Among 9 point defects in crystals that contain copper, one was sought with a maximum gap near the Fermi level of 0.831 eV, within 0.060 eV. The PBEsol calculations, run in the unnamed code, took one candidate at a time. Below are the candidates together with their distance to the site's neighbours, as found in earlier calculations.

| candidate | crystal structure | defect | mean distance to neighbours (Å) |
|---|---|---|---|
| SrCuSeF | P4/nmm | 25% Na | 2.3125 |
| CuBSe2 | I-42d | 12.5% Bi | 2.3281 |
| YCuO2 | R-3m | S-doped, cell of 52 atoms | 2.0082 |
| MgCu2SiS4 | Pmn2_1 | Sb-doped, cell of 32 atoms | 2.5110 |
| Zn2GaCuS4 | I-42m | Ag-doped, cell of 32 atoms | 2.4403 |
| Al2CuAgTe4 | I-4 | Bi-doped, cell of 32 atoms | 2.7023 |
| Ga3CuP2Se2 | P-4m2 | 25% Si | 2.3615 |
| LaCuO2 | R-3m | S-doped, cell of 32 atoms | 1.9907 |
| ZnCu2GeS4 | I-42m | In-doped, cell of 40 atoms | 2.4911 |

Earlier results for point defects in crystals that contain copper showed that those with a larger distance to the site's neighbours mostly had a smaller maximum gap near the Fermi level, and this guided the choice. The search began with S-doped LaCuO2, which gave 2.225 eV. Since the value was above the target, Ag-doped Zn2GaCuS4 was tried next, with a larger distance to the site's neighbours of 2.4403 Å. The result was 1.233 eV. A linear estimate from the last two results pointed to a distance to the site's neighbours of roughly 2.6225 Å. The closest candidate left was Bi-doped Al2CuAgTe4 (2.7023 Å), which gave 0.774 eV. The match was close enough to 0.831 eV, and the search among the crystals ended with this one.